The density of TiGeC2 (P6_3mc) should come to 4.858 g/cm³, give or take 0.008 g/cm³. We vary the biaxial strain in the (0001) plane and compute the density with LDA in VASP. The search is limited to -0.8, 0, +0.8 and +1.6 %. Runs at other settings are not possible.

The first run, at 0 %, gives 4.913 g/cm³. The value so far is too high. Since stretching a crystal usually lowers its density, the next setting is +0.8 %. It gives 4.858 g/cm³. The value is close enough. The search ends after two runs.